The lattice parameter c of Si5Ge3 (Amm2) should come to 11.033 Å, within 0.050 Å. The question is which share of Ge replaced by Sn achieves this. Runs with LDA in CP2K are used to find out. The search is limited to 0, 33.3, 66.7 and 100 %. Runs cannot be made at any other setting.

The search starts at 0 %. The result is 10.898 Å. The first run used the setting at one end of the range. Its value was too low. Only settings on one side remain. The next run uses 33.3 %. It gives 11.130 Å. The search ends without a match. The results for 0 % and 33.3 % bracket 11.033 Å. No setting lies between them. Neither is close enough. The best is 33.3 %, which gives 11.130 Å. A line through both results crosses the target near 19 %.